**Looking through crystals that contain calcium for a target Debye temperature**

Among 16 crystals that contain calcium, one with a Debye temperature of 284.46 K, within 10.00 K, is wanted. The calculations are done with PBEsol in GPAW, candidate by candidate.

The table below lists the mean atomic mass of each candidate, which is already known.

| candidate | mean atomic mass (u) |
|---|---|
| CaTaNO2 (P4/mmm) | 53.4 |
| CaCuO2 (P4/mmm) | 33.9 |
| Ca2MgS3 (P-3m1) | 33.4 |
| Ca2ZrTiO6 (P4mm) | 31.5 |
| Ca4P2O (I4/mmm) | 34.0 |
| Ca4Se3S (Pm-3m) | 53.7 |
| CaMg2Bi2 (P-3m1) | 101.3 |
| Ca4H7F (P-43m) | 15.5 |
| Ca2MgTe3 (P-3m1) | 81.2 |
| CaAl2Se4 (I-4) | 58.6 |
| Ca3SbN (Pm-3m) | 51.2 |
| Ca2LiTl (Heusler) | 72.9 |
| CaMoS4 (I4_1/a) | 44.0 |
| Ca2TeSe (P4/mmm) | 71.7 |
| Ca3CdO4 (Pm-3m) | 37.1 |
| Ca2BiSbO6 (C2/m) | 50.7 |

For crystals that contain calcium, a higher mean atomic mass has mostly gone together with a lower Debye temperature in earlier results, and this helps us decide which candidate to try.

1. The first candidate is Ca2MgTe3, with a Debye temperature of 254.08 K.
2. That is too low. Moving to a lower mean atomic mass, we take Ca2LiTl, whose mean atomic mass is 72.9 u. Its result is 240.33 K.
3. Here the rule of thumb fails: the result for Ca2LiTl lies further from the target. Other things besides the mean atomic mass matter, and we go on. Since the result is below the target, we look for a lower mean atomic mass. Ca2TeSe, at 71.7 u, gives 284.94 K.

This result meets the tolerance, so this crystal is the one we wanted.